The aim is to find the biaxial strain in the (001) plane at which BaTiO3 (cubic perovskite) has a mean nearest-neighbour distance of 2.1579 Å, within 0.0020 Å. The runs use rigid-ion Morse in LAMMPS 22 Jul 2025. Calculations are available only at -2.4, -1.6, -0.8 and 0 %.

The search starts at 0 %. This gives 2.1671 Å. The result so far was too high. Since stretching a crystal usually moves its atoms apart, the next run used −1.6 %. It gave 2.1466 Å.

A linear estimate from the last two runs puts the target near −0.72 %. The closest setting is −0.8 %, which gives 2.1567 Å. The value is within the tolerance of the target, so the search stopped.